**Finding the right share of Pt replaced by Pd for a chosen mean nearest-neighbour distance in TiPt3Si3Ge (Pm)**

We look for the share of Pt replaced by Pd that gives TiPt3Si3Ge (Pm) a mean nearest-neighbour distance of 2.4485 Å, within 0.0020 Å. Each run is a PBEsol calculation in VASP 6.6.1. Runs were possible at a fixed set of settings only. These were 0, 33.3, 66.7 and 100 %.

We start at 100 %. The result is 2.4882 Å. A value that is too high at an end of the range leaves just one direction to go. So the search moves to 66.7 %. This run gives 2.4751 Å.

Right direction, too small a step. At 0 %, further on, the result is 2.4472 Å. The target is reached, and the search ends after three runs. Exactly 2.4485 Å would lie near 3.1 %, if we interpolate between the runs.

Below is a list of every run, from first to last.

| share replaced (%) | mean nearest-neighbour distance (Å) |
|---|---|
| 100 | 2.4882 |
| 66.7 | 2.4751 |
| 0 | 2.4472 |